## Matching a wanted density of states near the Fermi level within a set of crystals that contain vanadium

This search looks among 16 crystals that contain vanadium for one with a density of states near the Fermi level of 0.94 states/eV per atom, within 0.03 states/eV per atom. Candidates are calculated one by one with PBE in Quantum ESPRESSO.

For each candidate, earlier calculations provide the mean nearest-neighbour distance. These values are given in the table.

```
candidate          mean nearest-neighbour distance (Å)
Ta2VN3 (P-6)                                    2.0605
VCuS2 (P-3m1)                                   2.4640
V2C (CdI2 type)                                 2.0222
V2Te3 (R-3)                                     2.7559
Zr2V3C2N3 (I4mm)                                2.0692
NbV2Zn (Ama2)                                   2.4976
V2AlC (P6_3/mmc)                                2.1967
VWN2 (P-3m1)                                    2.1097
Nb3VCN3 (Pmm2)                                  2.1352
VMoSi4 (Cmmm)                                   2.5821
V2HF (P-4m2)                                    1.8237
Hf2VMoSi4 (Pmmm)                                2.5702
VMoN2 (P6_3/mmc)                                2.0934
Zr3VN (Cmcm)                                    2.3952
VO2 (I4_1/amd)                                  1.9228
V2CuAuTe4 (P-6m2)                               2.5962
```

Among crystals that contain vanadium, a larger mean nearest-neighbour distance mostly goes with a higher density of states near the Fermi level. This follows from earlier results and guides the search.

For Ta2VN3, the first candidate, the calculated density of states near the Fermi level is 0.19 states/eV per atom. This is under the target. Next is V2CuAuTe4, with a larger mean nearest-neighbour distance of 2.5962 Å. The result is 0.92 states/eV per atom. The value fits the target within the tolerance. The search ends after two runs.